### Adjusting pressure to reach a target change in volume per atom for RbSrLaTeO6 (F-43m)

Search over pressure for RbSrLaTeO6 (F-43m): the change in volume per atom should come to -3.68 % within 0.20 %. Calculations: PET-OMat-S, UPET 0.3.1. The available settings are 1.5, 3, 4.5 and 6 GPa, and no runs can be made at other values.

Starting at 6 GPa, the result is -4.60 %. The first run used a setting at one end of the available range, and its value came out too low. Only settings on one side remain, so the next run uses 4.5 GPa. It gives -3.56 %. This is within the tolerance, so the search ends.